The minimum direct gap of 10 crystals of 5 elements is calculated one by one with PBEsol+D3(BJ) in GPAW 26.7.0 until one comes within 0.1 eV of 5.6 eV. All structures used here had first been relaxed with r2SCAN.

The mean atomic mass of each candidate is already known and is listed below.

| candidate | structure | mean atomic mass (u) |
|---|---|---|
| AlGaIn2S5O | Cm | 50.3 |
| Sr2Au2SeSF2 | P4mm | 89.8 |
| RbCdCO3F | P-6m2 | 39.6 |
| Sr2Cu2SeSF2 | P4mm | 56.4 |
| Cd2Bi2S4IBr | Cm | 97.8 |
| K2BaMgP2O8 | P-3m1 | 30.7 |
| ZnGa2In2CdO8 | Pm | 48.2 |
| Mg2ZnHgTe3S | Pmm2 | 91.2 |
| ZnCdSiGeO6 | R3 | 37.4 |
| Al3GaIn2As3P3 | Cm | 58.2 |

Since earlier results for crystals of 5 elements show that those with a higher mean atomic mass mostly have a smaller minimum direct gap, the mean atomic mass of each candidate offered a guide to where its minimum direct gap would lie.

The first candidate is Cd2Bi2S4IBr, and its minimum direct gap comes out as 1.7 eV.

This is below the target, and RbCdCO3F is chosen next for its lower mean atomic mass of 39.6 u. It yields 1.6 eV.

With RbCdCO3F, the result moved in the wrong direction, so the mean atomic mass does not fully determine the outcome. The search continues from here. With the value too low, a candidate with a lower mean atomic mass follows. K2BaMgP2O8, whose mean atomic mass is 30.7 u, gives 5.6 eV.

The search ends here, as this crystal is the one that was looked for.